# Search of crystals that contain aluminium for a given Debye temperature

Which of 10 crystals that contain aluminium has a Debye temperature of 279.5 K, within 10.0 K? Candidates are calculated one by one with MACE-MPA-0 in MACE.

Earlier calculations supply volume per atom for all candidates, listed below.

```
candidate,structure,volume per atom (Å³)
LuAlSe3,C2/m,24.2
La2AlBiO6,R-3,14.0
AlPd8,I4/mmm,15.2
AlGa3Bi3As,Pmm2,30.4
Nb2AlGa5,Cmmm,15.7
AlCoNO,Pmc2_1,11.4
AlGaIn4Sb6,Pm,33.9
ErAl2,cubic Laves,20.0
La2AlNiO6,C2/m,11.6
ZrAl2PbO6,P4/mmm,10.6
```

For crystals that contain aluminium, a larger volume per atom has mostly gone with a lower Debye temperature in earlier results. That trend steers the selection.

Starting point La2AlBiO6, result 313.4 K.

The result is above target, so AlPd8, with a larger volume per atom of 15.2 Å³, is next. It gives 280.3 K.

The result is close enough to 279.5 K, so this crystal is the one. Search finished.